# A search over films with (010) faces that contain chlorine for a given electron affinity

Among 10 films with (010) faces that contain chlorine, one is sought with an electron affinity of 3.44 eV, within 0.10 eV. Since each electron affinity must be calculated with PBEsol in GPAW 26.7.0, the candidates are taken one by one.

The table below lists the band gap of every candidate, taken from earlier calculations.

| candidate | crystal structure | film | band gap (eV) |
|---|---|---|---|
| Na2MnCl4(010) | Pbam | 11.8 Å | 1.8 |
| Na2Ag3Cl5(010) | C2/m | 3.9 Å | 2.7 |
| Bi4PClO4(010) | C2/m | 7.7 Å | 1.0 |
| Sr2CN2Cl2(010) | C2/m | 6.3 Å | 3.1 |
| KNa2Cl3(010) | Immm | 14.8 Å | 4.9 |
| TlBiCl4(010) | Cmmm | 20.2 Å | 1.7 |
| SiGe3Cl(010) | – | 13 Å, H-capped, Cl at the surface | 0.2 |
| Ca2ClF3(010) | – | 7 Å, Cl at the surface | 6.0 |
| Na2CdCl4(010) | Pbam | 11.8 Å | 3.8 |
| Si3GeCl(010) | – | 13 Å, H-capped, Cl at the surface | 0.4 |

For films with (010) faces that contain chlorine, earlier results indicate that a larger band gap mostly goes with a smaller electron affinity, and the choice of candidates is guided by this. The first candidate is TlBiCl4(010), and its electron affinity comes out as 4.85 eV. The result exceeds the target. The next candidate therefore has a larger band gap: Na2CdCl4(010) (3.8 eV), which gives 3.19 eV. The last two results indicate, by a linear estimate, a band gap of roughly 3.5 eV. Among those left, Sr2CN2Cl2(010) with 3.1 eV is nearest, and its result is 1.54 eV. The result for Sr2CN2Cl2(010) moved away from the target, against the rule of thumb, so the band gap is not all that counts. The search continues. Since the value lies below the target, Na2MnCl4(010) follows, with its smaller band gap of 1.8 eV. It yields 3.44 eV. This crystal is therefore the one that was sought, and the search ends here.